Goal: a density of 4.7 g/cm³, within 0.3 g/cm³, among 12 crystals of two elements. Candidates are calculated singly with PBE+D3(BJ) in VASP. Known values of the mean atomic mass for the candidates are listed here.

```
candidate,mean atomic mass (u)
VS2 (CdI2 type),38
PbS (P6_3mc),120
TmS (rock salt),100
Al2Cu (I4/mmm),39
MgF2 (rutile),21
Sn3O (Cu3Au type),93
HfO2 (P4_2/nmc),70
KBr (rock salt),60
TiC (WC type),30
WC (rock salt),98
V2O5 (Pmmn),26
InP (zinc blende),73
```

Earlier results hold a useful trend for crystals of two elements. Their densities mostly rise with their mean atomic masses, so a higher mean atomic mass points to a higher density, and this guides the choice.

For the first candidate, Sn3O, the result is 7.3 g/cm³. Above the target: the next choice is HfO2, with a lower mean atomic mass of 70 u, giving 10.6 g/cm³. The step to HfO2 went the wrong way, contrary to the rule of thumb. The mean atomic mass is only part of the picture. Since the result exceeds the target, MgF2 follows, its mean atomic mass being lower at 21 u. The result is 3.1 g/cm³. Joining the last two results by a straight line gives a mean atomic mass of about 31 u. Among those left, TiC, at 30 u, is nearest. Its result is 4.7 g/cm³. Its value matches the target of 4.7 g/cm³ within the tolerance, so this is the crystal we were looking for.